I searched for the biaxial strain in the (001) plane at which the calculated maximum zone-centre phonon frequency without LO shift of Si7Ge (P-43m) equals 499.61 cm⁻¹ within 1.00 cm⁻¹. All runs used PBE in the unnamed code. Only a fixed set of settings could be run, namely -3.6, -2.4, -1.2 and 0 %.

The first run, at 0 %, gave 490.75 cm⁻¹. At the extreme setting used first, the result came out too low. This left settings on one side only, and the following run, at -1.2 %, gave 499.66 cm⁻¹. Since this value lies within the tolerance, no further runs were needed, and the search took two runs in total. Interpolating between the runs, exactly 499.61 cm⁻¹ would be reached at about -1.19 %.